The bulk modulus of ZrB2 (P6/mmm) as a function of share of Zr replaced by Nb, with a search for a target value

For ZrB2 (P6/mmm), I want the share of Zr replaced by Nb that puts the bulk modulus at 302.0 GPa, within 3.0 GPa. The runs use PBEsol in VASP. I can give results for 0, 33.3, 66.7 and 100 % only, since these are the settings at which runs are possible.

At 0 %, the first result is 250.8 GPa. The first run uses the setting at one end of the range and gives a value that is too low. Only settings on one side remain, so 33.3 % comes next. It gives 267.0 GPa. The last step helped but not enough, so I go on to 66.7 %, which gives 283.7 GPa. Still short of the target, though on the right track, I continue to 100 % and obtain 303.2 GPa. With this, the search is done. The result is within the tolerance, and it took four runs.